We search among 12 crystals of four elements for one with a band gap of 1.4 eV. A difference of 0.1 eV is allowed. Each candidate is calculated in turn with PBEsol in ABINIT.

The mean atomic mass is already known for every candidate. The table lists it.

\begin{tabular}{lrr}
\hline
candidate & structure & mean atomic mass (u) \\
\hline
Sc2AlInN4 & P4/mmm & 36.0 \\
AlGaTlP3 & Imm2 & 65.7 \\
TiPbTeO2 & P4mm & 82.9 \\
ZrHfSiO6 & P2 & 43.8 \\
Al2GaIn3N6 & P3m1 & 46.0 \\
Si2GeSnO8 & Imm2 & 31.3 \\
KLuSn2O6 & P4/mmm & 54.7 \\
CdSnSeS & R3m & 85.5 \\
GaIn3SbP3 & Pmm2 & 78.6 \\
HfTiGe2O6 & Fm-3m & 46.8 \\
Cs2SiI3Cl3 & R3m & 86.8 \\
Y2VAlO7 & Cm & 33.4 \\
\hline
\end{tabular}

Among crystals of four elements, a higher mean atomic mass mostly goes with a smaller band gap. Earlier results show this. It guides our choice.

The search begins with Cs2SiI3Cl3, which gives 1.0 eV. Too low. We need a lower mean atomic mass, so we take GaIn3SbP3 (78.6 u). It gives 0.0 eV. Against the rule of thumb, GaIn3SbP3 takes us away from the target. The mean atomic mass is not the only factor. The search continues. Since we fell short, we look for a lower mean atomic mass. KLuSn2O6, at 54.7 u, gives 1.4 eV. With this crystal the search is complete.